### Tuning the effective hole mass of AgBr (zinc blende) by biaxial strain in the (001) plane

This section determines, by GFN1-xTB calculations in tblite 0.8.0, the biaxial strain in the (001) plane that brings the effective hole mass of AgBr (zinc blende) to 1.253 mₑ within 0.010 mₑ. Only the settings 0, +0.5, +1 and +1.5 % can be computed.

At +0.5 % the calculation yields 1.142 mₑ. Too low. With one point the direction is undetermined, so the next run is at +1.5 %: 1.328 mₑ. The linear estimate based on the last two runs is +1.10 %. At +1 %, the nearest setting available, the result is 1.246 mₑ. With this result the target of 1.253 mₑ is reached within the tolerance, and the search stops.

Every run from the preceding description appears in the table below, in sequence.

| strain (%) | hole mass (mₑ) |
|---|---|
| 0.5 | 1.142 |
| 1.5 | 1.328 |
| 1 | 1.246 |